Which of the crystals of space group R3m has the wanted maximum zone-centre phonon frequency without LO shift

Using LDA in CP2K 2026.2, we calculate the maximum zone-centre phonon frequency without LO shift of 10 crystals of space group R3m one at a time until one lies within 20.0 cm⁻¹ of 728.5 cm⁻¹.

Earlier calculations give the mean nearest-neighbour distance for every candidate. These values are collected in the following table.

```
candidate,mean nearest-neighbour distance (Å)
Hg2TeSe,2.6747
BiAsTe2S,2.8499
Si3Sn,2.3885
BiSbTe3,3.0510
GeBi2Te2S2,2.8497
ZnSiN2,1.7642
Bi3SbS6,2.7485
Al2Ga2Sb3As,2.5552
Cd4HgTe5,2.7944
SbAsTeSe2,2.7712
```

Among crystals of space group R3m, a larger mean nearest-neighbour distance has mostly gone with a lower maximum zone-centre phonon frequency without LO shift in earlier results. The search uses this to choose candidates. First we calculate SbAsTeSe2: the maximum zone-centre phonon frequency without LO shift is 207.8 cm⁻¹. The result falls short of the target. We pick a crystal with a smaller mean nearest-neighbour distance, ZnSiN2 at 1.7642 Å, and obtain 1015.9 cm⁻¹. The result exceeds the target. We pick a crystal with a larger mean nearest-neighbour distance, Si3Sn at 2.3885 Å, and obtain 475.7 cm⁻¹. This search ends after three runs with no match for the target of 728.5 cm⁻¹. By the search rule, the mean nearest-neighbour distance of the wanted crystal should lie between 1.7642 Å and 2.3885 Å. No candidate left on the list has a mean nearest-neighbour distance there. The best result so far was that of Si3Sn, at 475.7 cm⁻¹.